The task was to identify which of 11 crystals that contain magnesium has a shear modulus of 32.12 GPa within 2.00 GPa. The shear modulus was computed successively for individual candidates with PBEsol in the unnamed code.

For each candidate, the formation energy is already available from earlier calculations and is given in the table below.

| candidate | formation energy (eV/atom) |
|---|---|
| Mg2ZnHgTe4 (I-42m) | -0.54 |
| MgSn2Bi2 (R-3m) | -0.04 |
| MgSnAsP (R3m) | -0.25 |
| MgSnN2 (P3m1) | -0.32 |
| Mg2Zn2SiSnO8 (Imm2) | -2.13 |
| MgHg2S3 (Imm2) | -0.60 |
| Mg4TiSiO8 (F-43m) | -2.88 |
| MgZn5Te6 (P-31m) | -0.24 |
| Mg2ZnCdO4 (Pm) | -1.93 |
| ThMg2 (cubic Laves) | 0.03 |
| MgAg2SiSe4 (I-42m) | -0.47 |

The choice of candidates was guided by earlier results for crystals that contain magnesium, in which a higher formation energy mostly goes with a lower shear modulus.

For MgZn5Te6, the first candidate, the calculation yields 10.50 GPa. The value lies below the target. The next candidate, Mg2ZnHgTe4, has a lower formation energy of -0.54 eV/atom and gives 14.31 GPa. Linear estimation from the two most recent results points to a formation energy of about -1.94 eV/atom. Among the remaining crystals, Mg2ZnCdO4, with -1.93 eV/atom, is closest and gave 35.29 GPa. Since the result is too high, MgHg2S3, whose formation energy is higher at -0.60 eV/atom, was calculated next, giving 16.30 GPa. With the target set at 32.12 GPa, the search did not yield a matching crystal. The rule applied throughout, together with the results obtained, constrains the formation energy of the wanted crystal to lie between -1.93 eV/atom and -0.60 eV/atom. None of the candidates not yet examined falls in this window, and the best approximation remains Mg2ZnCdO4, with 35.29 GPa.